# Selection of films that contain gallium by ionisation energy

The search seeks, among 9 films that contain gallium, one with an ionisation energy of 5.4 eV to within 0.1 eV, calculating each candidate in turn with HSE06@PBE in GPAW 26.7.0. The crystal structures were relaxed beforehand with PBE.

The band gap of each candidate, known from earlier calculations, is listed below.

| candidate | crystal structure | film | band gap (eV) |
|---|---|---|---|
| GaP(11-20) | wurtzite | 11.6 Å | 2.18 |
| AlGaO3(11-20) | R3c | 9.9 Å | 3.79 |
| GaIn2P3(100) | I-4m2 | 6.1 Å | 1.18 |
| Al3GaAs3P(010) | Cm | 6.0 Å | 1.00 |
| Ga4As3P(010) | Cm | 6.0 Å | 0.96 |
| Al2Ga2AsP3(010) | Cm | 5.9 Å | 1.76 |
| Ga2SbP(110) | – | 9 Å, P at the surface | 0.76 |
| Ga5Bi2Sb3(110) | – | 11 Å, Bi at the surface | 0.80 |
| AlGaInAs3(11-20) | P3m1 | 8.3 Å | 1.76 |

Candidates are selected according to a trend among films that contain gallium: earlier results show that a larger band gap mostly goes with a higher ionisation energy.

Ga2SbP(110) is taken first and gives 5.2 eV. Since the value is too low, Ga4As3P(010) follows, with its larger band gap of 0.96 eV. The result is 5.5 eV. This crystal is therefore the one sought, and the search ends.